The question was at which biaxial strain in the (0001) plane the volume per atom of W2Mo5N7 (P-6m2) reaches 10.38 Å³, within 0.02 Å³. I answered it with PET-MAD-S 1.6 calculations in UPET 0.3.1. The setup allows runs at 0, +1, +2 and +3 %, but not at any other setting.

Starting at 0 %, the calculation gave 10.11 Å³. With the current value too low, and given that stretching a crystal usually gives it more volume, the sensible next step was +2 %. It produced 10.37 Å³. Since that falls inside the tolerance, no further runs were needed. In total it took two runs.